Calculations with PBEsol in VASP are used to find the biaxial strain in the (111) plane at which the band gap of LiZnN (half-Heusler) matches 0.553 eV, with a tolerance of 0.010 eV. Runs were possible at -1.5, 0, +1.5 and +3 % only, and the discussion below is confined to these settings.

The first calculation, at 0 %, gives 0.681 eV. Because the value is too high and one run does not show which way to move, a second setting, −1.5 %, is tried. The result there is 0.739 eV. Linear estimation from the two latest runs suggests a setting of about +3.3 %. The nearest available choice, +3 %, is calculated next and yields 0.442 eV. A straight line through the last two results reaches the target at about +1.3 %. The nearest available setting is +1.5 %, which gives 0.554 eV. As this value is within the tolerance of the target, the search is concluded, having required four runs in total.